# Screening crystals of space group R-3m by transverse speed of sound

Among 15 crystals of space group R-3m, which one reaches a transverse speed of sound of 2.269 km/s, to within 0.100 km/s? Candidates are calculated one by one with AM05 in SIESTA 5.4.2. For each candidate, the table below lists the volume per atom from earlier calculations.

| candidate | volume per atom (Å³) |
|---|---|
| GaCuO2 | 11.020 |
| Cu3AgO2 | 13.751 |
| AgAu3O2 | 17.328 |
| Cd2NF | 14.435 |
| InCuO2 | 13.927 |
| AlNi | 12.176 |
| NiO | 8.725 |
| SrLa | 42.077 |
| MgSn2As2 | 24.191 |
| ScGaN2 | 10.371 |
| YAlN2 | 11.362 |
| Zr2BC | 13.485 |
| MgSn2Bi2 | 29.854 |
| SrCaO2 | 15.374 |
| ScAlN2 | 9.784 |

For crystals of space group R-3m, earlier results suggest that a larger volume per atom mostly goes with a lower transverse speed of sound, and the choice of candidates follows this.

I start with AlNi, which gives 3.480 km/s. Since the value is too high, a larger volume per atom is needed. AgAu3O2 has 17.328 Å³ and gives 0.917 km/s. A linear estimate from the last two results gives a volume per atom of about 14.610 Å³. The closest remaining candidate is Cd2NF (14.435 Å³). Its result is 2.101 km/s. A straight line through the last two results puts the target at a volume per atom of about 14.025 Å³. Of those left, InCuO2 comes nearest (13.927 Å³). It gives 2.231 km/s. This is the crystal that was looked for, so the search ends here.